Search among crystals of space group P-31m for a given formation energy

A crystal with a formation energy of -0.2352 eV/atom (tolerance 0.0400 eV/atom) is sought among 9 crystals of space group P-31m. Each candidate is calculated in turn, using WC in SIESTA 5.4.2. The candidates are listed with their known mean atomic masses:

| candidate | mean atomic mass (u) |
|---|---|
| Ti6O | 43.31 |
| Hf6O | 155.28 |
| Mo6O | 84.53 |
| PtAs2O6 | 48.99 |
| SrSb2O6 | 47.46 |
| Sn6O | 104.04 |
| SrAs2S6 | 47.76 |
| NiAs2O6 | 33.84 |
| Mn6O | 49.38 |

The selection was guided by earlier results for crystals of space group P-31m, according to which those with a higher mean atomic mass mostly have a higher formation energy.

For PtAs2O6, taken first, the formation energy is found to be -0.8306 eV/atom.

This is too low, so a crystal with a higher mean atomic mass is taken next: Mo6O, with 84.53 u. It gives -0.0945 eV/atom.

To bring the value down, Mn6O is calculated (mean atomic mass 49.38 u, lower): -0.2450 eV/atom.

This result meets the target of -0.2352 eV/atom, so the crystal sought has been found, after three runs.